**SnPb3S4 (Cmmm): pressure needed for a given lattice parameter a**

For SnPb3S4 (Cmmm), the question is which pressure gives a lattice parameter a of 8.1208 Å within 0.0100 Å. Each run is an LDA calculation in SIESTA. Calculations are available only at 0, 2, 4 and 6 GPa.

Starting at 0 GPa, the run gives 8.2680 Å.

The last result is too high. As pressure usually shortens the lattice parameters, the next candidate is 4 GPa, whose run gives 8.1183 Å. This satisfies the tolerance. No more settings are tried.